Using LDA+U in Quantum ESPRESSO 7.5, I searched 9 crystals of three elements for a mean nearest-neighbour distance of 1.8853 Å, within 0.0300 Å, one calculation at a time.

I started from the known mean atomic mass of each candidate:

| candidate | mean atomic mass (u) |
|---|---|
| TiSiO4 (I4_1md) | 23 |
| MgZn3Se4 (P3m1) | 67 |
| VCdO3 (Cmmm) | 42 |
| MgAl2O4 (spinel) | 20 |
| Hg4SeS3 (P3m1) | 122 |
| VCdO3 (Cmcm) | 42 |
| SrTiO3 (cubic perovskite) | 37 |
| MgZnTe2 (P6_3mc) | 86 |
| Ti3SiO8 (Immm) | 25 |

Earlier results offer a useful hint for crystals of three elements. Those with a higher mean atomic mass mostly also have a larger mean nearest-neighbour distance, so I chose with that in mind.

I started with MgZnTe2, which gives 2.6444 Å. The result is above the target, so I picked MgAl2O4, whose mean atomic mass is lower at 20 u. It gives 1.9101 Å. This crystal fits the target of 1.8853 Å, and I stopped there after two runs.